At which thickness of a film with (110) faces does the density of states near the Fermi level of Ti2ZnSn (Pmmm) reach 1.058 states/eV per atom, within 0.010 states/eV per atom? This was determined by PBEsol calculations in the unnamed code. Only the following settings can be computed: 4.7, 7.1, 9.5 and 11.8 Å.

At 4.7 Å, the initial calculation yields 1.298 states/eV per atom. With the first run at the outermost setting and its value too high, only settings on the opposite side are left to consider. The next run, at 9.5 Å, gives 1.085 states/eV per atom. Continuing beyond the last setting to 11.8 Å gives 1.057 states/eV per atom, as the previous step had not gone far enough. The tolerance is satisfied with this run, which concludes the search after three runs.